### Finding the thickness of a film with (10-10) faces that gives AlN (wurtzite) a chosen electron affinity

This section looks for the thickness of a film with (10-10) faces that gives AlN (wurtzite) an electron affinity of 2.946 eV, allowing a tolerance of 0.009 eV. The calculations were carried out with PBE in Quantum ESPRESSO. Only a fixed set of settings was available for the calculations, namely 5.4, 8.1, 10.9 and 13.6 Å, so the answer has to be one of these.

The search began with a run at 10.9 Å, giving 3.010 eV. The value is above the target, but with only one result the direction is unclear, so I tried 13.6 Å next, which gives 2.950 eV. This is close enough to 2.946 eV to meet the tolerance, and so the search ended.